### Pressure and the density of Cd4TeSeS2 (Pm)

At which pressure does the density of Cd4TeSeS2 (Pm) reach 5.46 g/cm³, within 0.01 g/cm³? Calculations with PBEsol in GPAW 26.7.0 answer this. We can compute results at 0, 0.5, 1, 1.5 and 2 GPa, and at no other setting.

The first run, at 1 GPa, gives 5.52 g/cm³.

A value that is too high calls for a change of setting. Since pressure raises the density, the change went toward 0 GPa. This gave 5.42 g/cm³.

A linear estimate from the last two runs points to about 0.40 GPa. We run the closest setting, 0.5 GPa, and get 5.47 g/cm³.

This is within the tolerance, and the search ends.